The task is to find, among 13 films that contain aluminium, a crystal with an electron affinity of 1.92 eV within 0.09 eV. We use HSE06@PBE in GPAW and treat the candidates one by one. A relaxation with PBE precedes these calculations and fixes the crystal structures. The table below lists the band gap for every candidate, taken from earlier calculations.

```
candidate          crystal structure                    film  band gap (eV)
AlIn3P4(010)                      Cm                   6.2 Å            1.3
Li2AlGaO4(010)                  C2/m                   4.3 Å            3.6
Al2AsP(11-20)                    R3m                   6.0 Å            1.0
Al2GaAs3(100)                   Imm2                   6.1 Å            1.0
AlGaSbAs(010)                     Cm                   6.3 Å            1.2
AlB2N3(010)                       Cm                   7.9 Å            3.6
Al2SeS(100)                   Pmn2_1                   5.6 Å            1.3
AlGa5As6(010)                     Cm                   6.1 Å            0.9
AlN(0001)                   P6_3/mmc                   6.3 Å            4.4
Al10Ga5As9P6(100)                  –  10 Å, P at the surface            1.6
Al2GaSb3(010)                   Imm2                   6.6 Å            0.6
AlGa2Sb2As(010)                    –  9 Å, As at the surface            1.3
AlP(10-10)                  wurtzite                  13.5 Å            2.5
```

The choice of the next candidate follows a trend seen in earlier results for films that contain aluminium: a larger band gap mostly comes with a smaller electron affinity.

A first calculation, for AlGaSbAs(010), returns 4.28 eV.

The value lies above the target. We therefore choose AlN(0001), with a larger band gap of 4.4 eV, and obtain 1.93 eV.

The result meets the target of 1.92 eV, so this crystal is the one sought.